# Search over biaxial strain in the (0001) plane for a target band gap of CdCl2 (R-3m)

The question addressed is at which biaxial strain in the (0001) plane the band gap of CdCl2 (R-3m) reaches 4.834 eV, within 0.010 eV. This is answered by HSE06@PBE calculations in GPAW. Relaxation of the crystal structures was carried out earlier with PBE+D3(BJ). Runs are possible at -1.2, 0, +1.2 and +2.4 % and at no other settings.

A first run was made at +1.2 %, giving 4.659 eV. The result is too low. Since one run does not show which way to go, a second run was made at 0 %, giving 4.753 eV. A linear estimate from the last two runs places the target near −1.0 %. The closest available setting is −1.2 %, where 4.833 eV was obtained. This agrees with the target of 4.834 eV within the tolerance. The search is therefore completed, after three runs.